Screening films with (001) faces for a given value of ionisation energy

One candidate at a time, PBE+D3 calculations in VASP give the ionisation energy of 8 films with (001) faces, with the aim of reaching 4.5 eV within 0.1 eV. All structures used here had first been relaxed with PBEsol. For each candidate, the band gap is already known from earlier calculations and is given below.

\begin{tabular}{lrrr}
\hline
candidate & crystal structure & film & band gap (eV) \\
\hline
K4NaCl5(001) & I4/m & 12.3 Å & 5.01 \\
SiO2(001) & P4\_12\_12 & 5.3 Å & 3.37 \\
Ba2PbO4(001) & I4/mmm & 13.3 Å & 1.65 \\
SnS2(001) & Fd-3m & 5.2 Å & 1.33 \\
TeO2(001) & P4\_32\_12 & 9.3 Å & 2.46 \\
Mg2Cd3O5(001) & – & 12 Å, Mg at the surface & 0.59 \\
Al2O3(001) & C2/m & 21.9 Å & 2.85 \\
Sr2Cd3O5(001) & – & 12 Å, Sr at the surface & 0.68 \\
\hline
\end{tabular}

Earlier results for films with (001) faces show that those with a larger band gap mostly have a higher ionisation energy. This guides the choice of the next candidate.

1. Starting with Sr2Cd3O5(001), the calculation gives 3.0 eV.
2. With the value too low, a candidate with a larger band gap follows. TeO2(001), whose band gap is 2.46 eV, gives 5.2 eV.
3. The last two results, joined by a straight line, point to a band gap of about 1.89 eV. Running Ba2PbO4(001) (1.65 eV), the nearest remaining, gives 4.0 eV.

The search stops without a match. Based on the values obtained so far, a suitable crystal would need a band gap from 1.65 eV to 2.46 eV, and no remaining candidate has one in that range. Of the crystals computed, Ba2PbO4(001) came nearest, with 4.0 eV.